Calculations with PET-OMat-S in UPET are made for one candidate after another, to find which of 10 crystals that contain nickel has a maximum zone-centre phonon frequency without LO shift of 415.85 cm⁻¹ within 20.00 cm⁻¹. The mean nearest-neighbour distance of every candidate is known from previous calculations and is tabulated as follows.

| candidate | structure | mean nearest-neighbour distance (Å) |
|---|---|---|
| CoNi2Pt2 | Imm2 | 2.4798 |
| InNiCuAg | F-43m | 2.7117 |
| NiPd2Sn | P4/mmm | 2.7887 |
| InNiCuPd | F-43m | 2.6686 |
| Co3NiRu | R3m | 2.4963 |
| Ba2NiMoO6 | Fm-3m | 2.1502 |
| NiCu4AgBi2 | Pm | 2.5680 |
| Ga2NiO4 | I4/mmm | 1.8264 |
| Ni2Ru2SiGe | P4mm | 2.3708 |
| La2Ni2Sn | P4/mbm | 2.8121 |

For crystals that contain nickel, previous results indicate that the maximum zone-centre phonon frequency without LO shift is mostly lower where the mean nearest-neighbour distance is larger. Candidates are chosen accordingly. First, La2Ni2Sn is calculated, giving 145.74 cm⁻¹. The result falls short of the target, so the search turns to a smaller mean nearest-neighbour distance. With CoNi2Pt2, whose mean nearest-neighbour distance is 2.4798 Å, the value is 248.22 cm⁻¹. Drawing a straight line through the two latest results gives a mean nearest-neighbour distance of about 1.9362 Å. Ga2NiO4, with 1.8264 Å, is closest among those left and yields 747.23 cm⁻¹. A straight line through the last two results puts the target at a mean nearest-neighbour distance of about 2.2603 Å. Of the candidates left, Ba2NiMoO6 comes nearest (2.1502 Å), and it gives 732.99 cm⁻¹. The value lies above the target. The next candidate has a larger mean nearest-neighbour distance: Ni2Ru2SiGe, at 2.3708 Å, which gives 401.93 cm⁻¹. This lies within the tolerance of the target, and the crystal is the one looked for. The search ends after five runs.